The aim was to find the biaxial strain in the (100) plane at which the density of FeNi (P4/mmm) reached 8.59 g/cm³, within 0.02 g/cm³. This was answered with SevenNet-l3i5 calculations in SevenNet 0.13.0. Only the settings -1.5, 0, +1.5 and +3 % were available for the runs.

The first run, at 0 %, gave 8.45 g/cm³. The value so far was too low. Since stretching a crystal usually lowers its density, the next run used -1.5 %, which gave 8.59 g/cm³. This was close enough to 8.59 g/cm³, and the search was closed after two runs.